**Matching a required effective electron mass within a set of crystals that contain antimony**

Among 8 crystals that contain antimony, a crystal with an effective electron mass of 0.16 mₑ (tolerance 0.02 mₑ) was sought. Each candidate was calculated in turn with RPBE in SIESTA 5.4.2. All calculations used structures previously relaxed at the PBEsol level.

From earlier calculations, the band gap was available for every candidate:

```
candidate,band gap (eV)
Li2TaSbO6 (R3),3.101
KAg2SbTe4 (I-42m),0.364
Al6Sb3As2P (Pm),0.704
TaV2SbO10 (P4),1.494
Al2SbAs (Ima2),0.669
In5SbP4 (I-4),0.651
Li2BiSbO6 (R3),1.793
Al4Ga4Sb3As5 (Pm),0.405
```

Earlier results for crystals that contain antimony showed that those with a larger band gap mostly had a larger effective electron mass. This trend was used to choose the next candidate.

The initial candidate, Li2BiSbO6, yielded an effective electron mass of 0.49 mₑ. Since the value exceeded the target, Al6Sb3As2P was chosen for its smaller band gap of 0.704 eV. The result was 0.20 mₑ. Drawing a straight line through the last two points gave a band gap of about 0.554 eV. In5SbP4, with 0.651 eV, was nearest among those left and yielded 0.05 mₑ. The value was below the target. Al2SbAs followed, with a larger band gap of 0.669 eV, and yielded 0.15 mₑ. The result met the target of 0.16 mₑ within the tolerance, so this was the crystal being sought.